The target is an electron affinity of 5.26 eV for BiSBr (single layer), with a tolerance of 0.02 eV. We vary the biaxial strain in its plane and calculate each setting with PBE in CP2K 2026.2. The choice is limited to -1.5, -0.75, 0, +0.75 and +1.5 %. Runs at other settings are not possible.

We start at 0 % and obtain 5.32 eV. The result lies above the target, but a single run says nothing about the direction. A second run at +0.75 % gives 5.40 eV. A linear estimate from the last two runs puts the target near -0.56 %. We run at -0.75 %, the closest setting available, and get 5.25 eV. That is close enough to the target of 5.26 eV, and the search stops after three runs.

The table below lists all of the runs described above, in the order in which they were made.

<table>
<tr><th>strain (%)</th><th>electron affinity (eV)</th></tr>
<tr><td>0</td><td>5.32</td></tr>
<tr><td>0.75</td><td>5.40</td></tr>
<tr><td>-0.75</td><td>5.25</td></tr>
</table>